This section looks for the strain along [0001] under uniaxial stress that brings the volume per atom of Mn3Ga2Co6Sn (P-3m1) to 12.250 Å³ within 0.006 Å³. Each run is a CHGNet 0.3.0 calculation in the chgnet package. Calculations are limited to this set: -3.6, -2.4, -1.2 and 0 %.

The first run, at 0 %, gives 12.285 Å³. It helps to remember that stretching a crystal usually gives it more volume. Our value is too high, so -2.4 % is the next setting on the right side, and it gives 12.204 Å³. Drawing a straight line through the last two results, the target lies near -1.0 %. The nearest available setting, -1.2 %, gives 12.250 Å³. That falls within the tolerance, so the search is finished.